For LaS (rock salt), we want to find the biaxial strain in the (001) plane at which the density comes to 5.64 g/cm³, within 0.02 g/cm³. We answer this with calculations using PBE in GPAW. To answer this, we work with a short list of settings: -1, 0, +1 and +2 %. No other settings can be used for the runs.

To start, we run the calculation at 0 %. It gives 5.58 g/cm³. The value so far is too low. We know that stretching a crystal usually lowers its density, so the next setting should lie on the side this points to. We try -1 %, which gives 5.68 g/cm³. The search stops here with no match. A straight line between the results for -1 % and 0 % reaches 5.64 g/cm³ at about -0.6 %, but those two neighbouring settings are the nearest we can use, and neither result is within the tolerance. The closer one is -1 %, at 5.68 g/cm³.